Which biaxial strain in the (0001) plane gives Si4SnC5 (P3m1) a volume per atom of 11.553 Å³, within 0.020 Å³? Runs with PBEsol in VASP 6.6.1 are carried out until this is settled. Calculations can be carried out only at the following settings: -0.75, 0, +0.75 and +1.5 %.

A first calculation is made at +1.5 %. The result is 11.703 Å³.

The value obtained so far is too high. Since stretching a crystal usually gives it more volume, the next run uses +0.75 %, which gives 11.552 Å³.

With this value the target of 11.553 Å³ is met within the tolerance, and the search is finished.